## How pressure controls the mean nearest-neighbour distance of WS3 (P6/mmm)

The task: find the pressure at which the mean nearest-neighbour distance of WS3 (P6/mmm) comes to 2.307 Å, within 0.001 Å. The runs use GFN1-xTB in tblite 0.8.0. We may pick from 0, 1, 2, 3 and 4 GPa. No other setting can be run.

The first run, at 0 GPa, gives 2.335 Å. Here the result is too high. It is known that pressure usually brings the atoms closer together. Following this, we try 2 GPa. It yields 2.320 Å. By a straight line through the last two points, the target lies at about 3.7 GPa. The run at 4 GPa, the nearest setting, gives 2.307 Å. The result matches 2.307 Å within the tolerance. We stop here.